For Al3Co4Si (R3), the question is which biaxial strain in the (0001) plane brings the volume per atom to 12.127 Å³, within 0.020 Å³. Runs with PBE in GPAW settle it. Only a discrete set of settings can be examined here, namely -0.8, 0, +0.8 and +1.6 %.

We begin at 0 % and obtain 11.882 Å³.
It helps here to recall that stretching a crystal usually gives it more volume. The value obtained so far is too low, so the next run uses +0.8 %, on the side this indicates, and yields 12.011 Å³.
The last two runs, joined by a straight line, point to roughly +1.52 %. At +1.6 %, the nearest available setting, the result is 12.141 Å³.
With this result inside the tolerance, the search is complete. It took three runs.

The table below lists every run described above, in the order in which it was made.

| strain (%) | volume per atom (Å³) |
|---|---|
| 0 | 11.882 |
| 0.8 | 12.011 |
| 1.6 | 12.141 |